**Adjustment of biaxial strain in the (001) plane to reach a prescribed c-axis lattice thermal conductivity at 300 K for B2SbAs (P-4m2)**

For B2SbAs (P-4m2), the biaxial strain in the (001) plane giving a c-axis lattice thermal conductivity at 300 K of 215.1 W/(m K) within 1.0 W/(m K) is located with PBEsol calculations in Quantum ESPRESSO 7.5. The settings available for runs are limited to -2.25, -1.5, -0.75 and 0 %.

At 0 %, a value of 200.1 W/(m K) is obtained. The opening run at the outermost setting gave too low a value. The search was accordingly continued on the only side left, with -1.5 %, for which 215.0 W/(m K) was obtained. Since the target is reached within the tolerance, the search is complete.